Among 12 crystals of three elements, we looked for a crystal whose heat capacity at 300 K came to 21.1 J/(K·mol of atoms), to within 0.2 J/(K·mol of atoms), running PET-OMAD-S in UPET 0.3.1 for one candidate at a time.

The mean atomic mass of every candidate was already known and was listed as follows.

```
candidate  structure  mean atomic mass (u)
Zn4Se3S        P-4m2                  66.3
MgZnTe2          R3m                  86.2
SnSiO4        I4_1/a                  35.1
ZnHgS2          P3m1                  82.5
YAl2Si2        P-3m1                  39.8
In2PN           P3m1                  68.7
ScInN2           R3m                  46.9
Ti4Be3Ru       Im-3m                  39.9
CuBTe2         I-42d                  82.4
In2SbP          P3m1                  95.6
Zn4Se3O        P-43m                  64.3
RuOs3Si4       Im-3m                  98.0
```

Earlier work on crystals of three elements had shown that a higher mean atomic mass mostly meant a higher heat capacity at 300 K, so we chose accordingly. We picked ZnHgS2 to start with, and it came out at 23.1 J/(K·mol of atoms). To bring the value down, the next pick had a lower mean atomic mass. It was Zn4Se3O, whose mean atomic mass was 64.3 u, and the result was 23.2 J/(K·mol of atoms). Zn4Se3O broke the rule of thumb and moved away from the target, so more than mean atomic mass was at play. The search went on. With the result above the target, we chose Ti4Be3Ru, which had a lower mean atomic mass at 39.9 u, and got 21.1 J/(K·mol of atoms). This was the crystal we wanted, so we stopped there.